For GeO2 (rutile), which pressure brings the change in volume per atom to −6.54 %, within 0.20 %? We calculate it with MACE-MPA-0, using MACE 0.3.16. Only 4, 8, 12 and 16 GPa are possible settings for a run here.

At 8 GPa the result is −3.58 %.

This is above the target, and one run is not enough to know which way to move. At 16 GPa the result is −6.53 %.

That is within the tolerance, so the search stops here.